The biaxial strain in its plane at which the film height of TiSe2 (single layer) reaches 3.15 Å within 0.01 Å is sought. It is determined by PBEsol calculations with VASP 6.6.1. Only -1.2, 0, +1.2 and +2.4 % are supported as settings for new runs.

The calculation at +1.2 % yields 3.08 Å. This is too low, and the direction is not yet known, so a second run is made at +2.4 %. It gives 3.04 Å. From a straight line through the last two results, the target is expected at about -0.9 %. The run at -1.2 %, the nearest possible, gives 3.15 Å. Since the target is reached within the tolerance, the search is complete.